This search looks among 13 crystals that contain cadmium for a band gap of 1.91 eV within 0.08 eV. Each candidate is calculated in turn with PBEsol in VASP. Each candidate's formation energy, taken from earlier calculations, appears in the following table.

```
candidate,formation energy (eV/atom)
Ba2CdTe3 (Pnma),-1.328
Cd6SeS5 (Cm),-0.607
CdNiTe2 (Cm),-0.088
TiCdN2 (I-42d),-0.764
Mg2Zn2CdO5 (R3m),-1.846
LiAl2Cd2 (P4/nmm),0.088
Cd2WGeO6 (R3),-1.539
Ba2CdO3 (Pnma),-2.172
Ga4CdAs4S (R3m),-0.370
Sr2InCdHg4 (R-3m),-0.450
Mg3Zn6Cd3Se4S8 (Cm),-0.841
Li2ZnCdF6 (R3),-2.508
Cs5Cd2As3 (I4/mmm),-0.173
```

For crystals that contain cadmium, earlier results indicate that band gap mostly falls where formation energy is higher. The search uses this to pick candidates.

The search begins with Cd6SeS5, which gives 0.92 eV. Since the result is too low, Ba2CdTe3 is chosen next for its lower formation energy of -1.328 eV/atom, and it gives 1.37 eV. Next, Ba2CdO3 is chosen, since its formation energy of -2.172 eV/atom lies nearest to the -2.193 eV/atom given by a straight line through the last two results. It gives 1.94 eV. The search is complete after three runs, since this crystal meets the target.